## Screening crystals of space group P2_1/c for a wanted Grüneisen parameter

Among 9 crystals of space group P2_1/c, one with a Grüneisen parameter of 1.43 (tolerance 0.03) is sought. Each candidate is calculated in turn with PET-OMAD-S in UPET. Earlier calculations give the Debye temperature of each candidate:

| candidate | elastic Debye temperature (K) |
|---|---|
| RuAsS | 490 |
| TiO2 | 726 |
| CdP4 | 296 |
| HfSe2 | 253 |
| FeAsS | 566 |
| OsP4 | 512 |
| HfS2 | 306 |
| PdPtAs4 | 340 |
| RuP4 | 591 |

The choice is guided by earlier results for crystals of space group P2_1/c: a higher Debye temperature mostly means a larger Grüneisen parameter. Start with CdP4: 0.65. The result is too low. RuP4, with the higher Debye temperature of 591 K, follows and gives 1.17. Too low. Next is TiO2, whose Debye temperature is higher (726 K). Result: 1.42. The result meets 1.43 within the tolerance, and this crystal is the one looked for.